For ZrTiSi4 (F222), the uniaxial stress should reach 5.63 GPa, give or take 0.60 GPa. The setting varied is the strain along [100] under uniaxial stress, and each run uses PET-OMat-S in UPET. Runs are available only at the following settings: -2.4, -1.2, +1.2 and +2.4 %.

The first run, at -1.2 %, gives -3.30 GPa. At this point the value is too low. We know that more stretching needs more tensile stress. Following that, the next choice is +1.2 %, and the result is 2.99 GPa.

A straight line through the last two runs reaches the target at about +2.2 %. The nearest available setting is +2.4 %, which gives 5.72 GPa. That is within the tolerance, so the search ends here.